## Biaxial strain in the (001) plane needed for a target mean nearest-neighbour distance in Ta2Nb3C2N3 (Amm2)

Task: find the biaxial strain in the (001) plane at which the mean nearest-neighbour distance of Ta2Nb3C2N3 (Amm2) reaches 2.249 Å, within 0.001 Å. Calculations with PET-MAD-S 1.6 in UPET. Runs are available only at -1, 0, +1 and +2 %.

Initial setting 0 %, result 2.233 Å.

Because stretching a crystal usually moves its atoms apart, a value that is too low calls for a step toward +2 %. Run at +2 %: 2.250 Å.

This is within the tolerance around the target of 2.249 Å, so the search ends here after two runs.